Calculations with PBEsol in SIESTA 5.4.2 are used to find the biaxial strain in the (0001) plane at which LaAgO2 (P-6m2) has a mean nearest-neighbour distance of 2.371 Å, to within 0.006 Å. No settings other than -4.5, -3, -1.5 and 0 % were considered in the runs.

At −1.5 %, the first run yields 2.354 Å.

It is known that stretching a crystal usually moves its atoms apart. As the current value is too low, 0 % is run next and gives 2.384 Å. No setting meets the target. The neighbouring settings −1.5 % and 0 % give results on either side of 2.371 Å, but neither lies within the tolerance. The closer of the two is 0 %, with 2.384 Å. Linear interpolation between them reaches the target at about −0.6 %.